Choosing the share of Br replaced by Cl at which Cs2Mg2I3Br3 (Pm) attains a required band gap

For Cs2Mg2I3Br3 (Pm), which share of Br replaced by Cl gives a band gap of 3.531 eV, within 0.010 eV? We answer this with calculations in VASP, using PBEsol. The choice of settings is limited to 0, 33.3, 66.7 and 100 %, and no further values can be calculated.

Starting at 100 %, we obtain 3.720 eV.

With the first setting already at the limit of the range and its result too high, every remaining candidate lies on one side. Next in line is 33.3 %, with a result of 3.533 eV. That is close enough to the target to count, and the search ends here.